Target band gap: a search through crystals with the rock-salt structure

The question is which of 13 crystals with the rock-salt structure has a band gap of 9.382 eV, within 0.200 eV. The band gap is calculated with PBE0@PBE in GPAW 26.7.0, one candidate at a time. The crystal structures had been relaxed with PBEsol before these calculations. For each candidate, the mean atomic mass is already known. It is given below.

```
candidate  mean atomic mass (u)
BaS                        84.7
AgCl                       71.7
SrS                        59.8
NaCl                       29.2
LiBr                       43.4
CsF                        76.0
KI                         83.0
CsCl                       84.2
NaF                        21.0
CsI                       129.9
CsBr                      106.4
SrTe                      107.6
AgBr                       93.9
```

For crystals with the rock-salt structure, earlier results link the mean atomic mass to the band gap. A higher mean atomic mass mostly means a smaller band gap. Candidates are chosen accordingly.

SrS is calculated first. It gives 4.165 eV.

The result falls short. The search moves to a lower mean atomic mass. The candidate is NaF, at 21.0 u. The result is 9.269 eV.

This is the crystal looked for. The search concludes.